# Screening of elemental crystals for maximum zone-centre phonon frequency without LO shift

Which of 9 elemental crystals has a maximum zone-centre phonon frequency without LO shift of 510.69 cm⁻¹, to within 10.00 cm⁻¹? To answer this, the maximum zone-centre phonon frequency without LO shift is calculated for individual candidates in turn, using PET-MAD-S 1.6 in UPET 0.3.1.

The following table summarises the mean nearest-neighbour distance of the candidates, taken from earlier calculations.

```
candidate,structure,mean nearest-neighbour distance (Å)
Au,hcp,2.9030
Sb,R-3m,2.9155
Al,Ia-3,2.5351
Si,diamond,2.3577
Ga,Cmce,2.4922
C,diamond,1.5400
Al,P6_3/mmc,2.8199
Ge,Ia-3,2.4329
Mg,hcp,3.1749
```

Previous results for elemental crystals suggest that a larger mean nearest-neighbour distance is mostly accompanied by a lower maximum zone-centre phonon frequency without LO shift. The next candidate is chosen on this basis.

Starting with C, the calculation yields a maximum zone-centre phonon frequency without LO shift of 1263.94 cm⁻¹.

The result lies above the target, so Al (Ia-3) is taken next because of its larger mean nearest-neighbour distance of 2.5351 Å. It gives 384.46 cm⁻¹.

Drawing a straight line through the two most recent results gives a mean nearest-neighbour distance of roughly 2.3923 Å. Among those left, Si (2.3577 Å) is nearest and yields 510.57 cm⁻¹.

This is the crystal in question, and no further candidates are examined.